Zr4Ru2N (Fd-3m): pressure required for a target mean nearest-neighbour distance

Aim: find the pressure at which Zr4Ru2N (Fd-3m) has a mean nearest-neighbour distance of 2.3939 Å, within 0.0030 Å. Calculations with PET-OMat-S+D3(BJ) in UPET. The calculations can be done at 0, 4, 8 and 16 GPa and at no other settings.

The first calculation, at 8 GPa, yields 2.4228 Å. The value is too high. Pressure usually brings the atoms closer together, so the search moves to 16 GPa, which gives 2.3952 Å. The target was 2.3939 Å, and this result is within tolerance. Done.